The question is at which strain along [001] under uniaxial stress the volume per atom of MgO (P4_2/mnm) reaches 12.719 Å³, within 0.006 Å³. Calculations with PBE in GPAW 26.7.0 provide the answer. Only the settings -2, -1, 0, +1 and +2 % can be examined, as the runs are restricted to these values.

The value obtained at 0 %, the starting point, is 12.761 Å³. Because stretching a crystal usually gives it more volume, a result that is too high points to the side of the range where −2 % lies, and the run at that setting gave 12.706 Å³. The results at −2 % and 0 % bracket the target. A run at −1 %, which lies between them, gives 12.736 Å³. No available setting meets the target of 12.719 Å³ within the tolerance. It falls between the results of the adjacent settings −2 % and −1 %, of which −2 % comes closest with 12.706 Å³. Linear interpolation between them places the target at roughly −1.6 %.

In the table below, the runs described above appear in the sequence in which they were performed.

```
strain (%)  volume per atom (Å³)
0                         12.761
−2                        12.706
−1                        12.736
```